The target was a lattice parameter a of 5.803 Å for MgSiP2 (I-42d), within 0.010 Å, reached by varying the share of P replaced by As. The calculations used PET-OMat-S in UPET. Runs were possible only at 0, 25, 50, 75 and 100 %.

Run 1 was made at 0 % and gave 5.759 Å. An initial value below the target, obtained at the limit of the range, left settings on only one side to try. Next was 25 %: 5.804 Å.

The run at 25 % gave 5.804 Å, which met the target of 5.803 Å. In total, two runs were made. Between the runs, 5.803 Å itself corresponded to about 24.4 %, by interpolation.